# Finding the number of layers that gives SnSeS (P3m1) a target band gap

We want the number of layers at which SnSeS (P3m1) has a band gap of 0.223 eV, to within 0.030 eV. The runs use LDA in GPAW with local orbitals. All structures were first relaxed with r2SCAN+D3(BJ). The calculations here then started from them. The available settings are 1, 2, 3 and 5 layers. There are no runs at any other setting.

We start at 2 layers. That gives 0.771 eV.
That is too high, and one run does not tell us which way to go. So a second run at 1 layer: it gives 0.927 eV.
Wrong direction. We go to 3 layers, on the other side, and get 0.615 eV.
Closer, but not there yet. Further in the same direction, at 5 layers, we get 0.231 eV.
That meets the target of 0.223 eV within the tolerance, which ends the search.

The table below repeats each run from the text above, in chronological order.

```
layers  band gap (eV)
2               0.771
1               0.927
3               0.615
5               0.231
```